The search covers 10 films with (10-10) faces. Surface energy is calculated successively with PET-OMat-S in UPET 0.3.1 until a value within 0.050 J/m² of 2.429 J/m² is found. For each candidate, the mean nearest-neighbour distance from earlier calculations is listed below.

<table>
<tr><th>candidate</th><th>crystal structure</th><th>film</th><th>mean nearest-neighbour distance (Å)</th></tr>
<tr><td>CoCuSn2(10-10)</td><td>P-3m1</td><td>6.9 Å</td><td>2.538</td></tr>
<tr><td>NiSb(10-10)</td><td>NiAs type</td><td>6.9 Å</td><td>2.505</td></tr>
<tr><td>TiTaN2(10-10)</td><td>P-3m1</td><td>5.1 Å</td><td>2.075</td></tr>
<tr><td>AlNi(10-10)</td><td>R-3m</td><td>6.2 Å</td><td>2.422</td></tr>
<tr><td>Pb6SeS5(10-10)</td><td>P-3m1</td><td>3.6 Å</td><td>2.667</td></tr>
<tr><td>Pb3Te2Se(10-10)</td><td>P-3m1</td><td>11.6 Å</td><td>3.041</td></tr>
<tr><td>ScMn2(10-10)</td><td>P6_3/mmc</td><td>4.2 Å</td><td>2.482</td></tr>
<tr><td>MnCrSe2(10-10)</td><td>P-3m1</td><td>6.6 Å</td><td>2.604</td></tr>
<tr><td>Mo2N(10-10)</td><td>P6_3/mmc</td><td>7.5 Å</td><td>2.125</td></tr>
<tr><td>TaN(10-10)</td><td>NiAs type</td><td>7.5 Å</td><td>2.160</td></tr>
</table>

Trend used for selection, valid for films with (10-10) faces: a larger mean nearest-neighbour distance usually goes with a lower surface energy, according to earlier results.

1. AlNi(10-10) is calculated first. Result: 1.335 J/m².
2. Below target. A candidate with a smaller mean nearest-neighbour distance is taken: Mo2N(10-10), mean nearest-neighbour distance = 2.125 Å, giving 2.424 J/m².

This crystal fits the search, which ends after two runs.